A Debye temperature of 662.27 K, within 10.00 K, is sought among 16 crystals of space group C2/m. For this purpose, the candidates are calculated individually with MACE at the MACE-MPA-0 level. The table below summarizes the mean atomic mass of each candidate, which does not need to be calculated.

| candidate | mean atomic mass (u) |
|---|---|
| Y2C3N6 | 27.1 |
| Co3Ni2Si10 | 38.3 |
| CoRu | 80.0 |
| ZrW5N6 | 91.2 |
| Pb6Se5S | 139.2 |
| Zr3Si2O10 | 32.7 |
| MgHfO3 | 50.2 |
| Ba2TiRuO6 | 52.0 |
| In4SiO8 | 47.3 |
| Nb2Mo3 | 94.7 |
| ZrHfN2 | 74.4 |
| Zr2Ti3N5 | 39.6 |
| Nb3CrN4 | 48.3 |
| ZrTi2MoGe4 | 71.7 |
| MnCrB8 | 19.3 |
| Zr5CN4 | 52.4 |

Among crystals of space group C2/m, earlier results indicate that the Debye temperature is mostly lower where the mean atomic mass is higher. This trend was used in selecting candidates.

The calculation for CoRu, chosen as the first candidate, gives 495.21 K. With the result below the target, Zr5CN4 is selected next for its lower mean atomic mass of 52.4 u. This yields 659.97 K. This crystal is thus the one sought, and no further candidates were calculated. In total, two runs were made.